This search goes through 11 crystals that contain zinc, one at a time, until one shows a bulk modulus of 38.6 GPa within 3.0 GPa. Method: PBEsol in VASP.

Known mean nearest-neighbour distance of the candidates, taken from earlier calculations:

```
candidate    structure  mean nearest-neighbour distance (Å)
Mg3ZnTeSe2S       Amm2                                 2.52
ZnCdSi2As4         I-4                                 2.41
CsZnP            P-6m2                                 2.80
SrCaZnN2          Cmcm                                 2.07
Zn2HgSe2S        I-4m2                                 2.43
Zn3CdO4           Amm2                                 1.98
CaZnO2        I4_1/amd                                 2.08
Mg2ZnCdS4         R-3m                                 2.58
Mg3ZnSe4          Cmmm                                 2.68
Zn3CdO4           Pmm2                                 2.00
ZnCu3O4          Pm-3m                                 2.10
```

Among crystals that contain zinc, a larger mean nearest-neighbour distance has mostly gone with a lower bulk modulus in earlier results, so that guides which candidate to try. The first candidate is Zn3CdO4 (Pmm2). Its bulk modulus comes out as 133.2 GPa. The value lies above the target. A larger mean nearest-neighbour distance is called for, and Mg2ZnCdS4, at 2.58 Å, gives 84.3 GPa. That is too high, so the next candidate should have a larger mean nearest-neighbour distance: CsZnP, with 2.80 Å, which gives 38.6 GPa. The search ends here, with this crystal as the answer.